This search goes through 10 crystals of space group I4/mmm to find a volume per atom of 12.6 Å³ within 0.4 Å³. The calculations use PET-OMat-S in UPET, one candidate at a time.

The mean atomic mass is available for all candidates and appears in the following table.

| candidate | mean atomic mass (u) |
|---|---|
| VAl3 | 32.97 |
| Mg2ZnAs2 | 52.77 |
| TaAl2Ni | 73.40 |
| TaW2 | 182.88 |
| Cd4CBr4 | 86.81 |
| YSc2N3 | 36.81 |
| BaAu2S2 | 119.08 |
| YAl8Fe4 | 40.63 |
| LaMnBiAs | 119.44 |
| ZrTi2C3 | 37.17 |

The choice of candidates is guided by earlier results for crystals of space group I4/mmm. In these, the volume per atom is mostly larger when the mean atomic mass is higher. The first calculation, for LaMnBiAs, gives 25.1 Å³. The result is above the target. A lower mean atomic mass is chosen next: YSc2N3, with 36.81 u, which gives 12.7 Å³. The crystal therefore meets the target. No further candidates were examined.